A crystal with a set mean nearest-neighbour distance among crystals of space group Cm that contain phosphorus

Which of 11 crystals of space group Cm that contain phosphorus has a mean nearest-neighbour distance of 2.4858 Å, within 0.0200 Å? The mean nearest-neighbour distance is calculated with r2SCAN in VASP 6.6.1, one candidate at a time.

For guidance, the mean atomic mass of each candidate is given here.

| candidate | mean atomic mass (u) |
|---|---|
| Al4Sb2AsP | 57 |
| In6SbAs2P3 | 88 |
| Al2InSbP2 | 59 |
| AlIn5SbAs3P2 | 84 |
| BaSrP2O6 | 38 |
| Ga2PN | 46 |
| Hf5P3CN | 101 |
| AlGaAsP | 51 |
| GaIn4BP6 | 60 |
| Ta4AsP3 | 111 |
| Ga2In2SbAsP2 | 78 |

Earlier results for crystals of space group Cm that contain phosphorus show that a higher mean atomic mass mostly goes with a larger mean nearest-neighbour distance. This guides the choice.

The first run, on In6SbAs2P3, yields 2.5946 Å. This is too high, so the next candidate has a lower mean atomic mass: Ga2In2SbAsP2, at 78 u. It gives 2.4700 Å. This crystal is the one sought, and the search ends.